The aim was to find which of 12 crystals of space group I2_12_12_1 had a Debye temperature of 469 K, within 9 K. The Debye temperature was calculated with r2SCAN in VASP 6.6.1 for one candidate at a time.

The table below gives the volume per atom of every candidate, as known from previous calculations.

| candidate | volume per atom (Å³) |
|---|---|
| SiC | 11.0 |
| SiSn | 26.8 |
| CdSiSbAs | 27.1 |
| SiGe | 21.3 |
| AlGaBiAs | 27.0 |
| InAgTeSe | 31.0 |
| MgGeSbAs | 27.9 |
| CdSiAsP | 22.5 |
| AlGaAsP | 21.5 |
| MgSiAsP | 22.0 |
| MgGeAsP | 23.3 |
| AlGaSbAs | 25.8 |

For crystals of space group I2_12_12_1, previous results indicated that the volume per atom and the Debye temperature mostly moved in opposite directions, those with a larger volume per atom having a lower Debye temperature. This informed the selection. The first calculation, for AlGaAsP, yielded 429 K. To raise the result, a candidate with a smaller volume per atom was selected, namely SiGe (21.3 Å³). It gave 475 K. The search concluded with SiGe, whose value of 475 K met the target.